### YNi2Si2 (I4/mmm): setting the transverse strain with the strain along [001] under uniaxial stress

Using PBEsol in Quantum ESPRESSO, we look for the strain along [001] under uniaxial stress that brings the transverse strain of YNi2Si2 (I4/mmm) to -0.47 %, with a tolerance of 0.08 %. The available settings are limited to -2, -1, +1 and +2 %.

Our first try is at -2 %, which gives 0.72 %. Our current value is too high, and a crystal that is stretched in one direction usually shrinks across it. The search therefore moves to -1 %, which gives 0.36 %. A straight line through the last two runs reaches the target at about +1.3 %. The nearest setting available is +1 %, which gives -0.32 %. The change helped but fell short, so we continue in the same direction to +2 %, which yields -0.72 %. Neither +1 % nor +2 %, which are neighbours among the settings, gives a result within the tolerance, although the target of -0.47 % lies between their results. The closest is +1 %, with -0.32 %. A straight line between the two points reaches the target at about +1.4 %.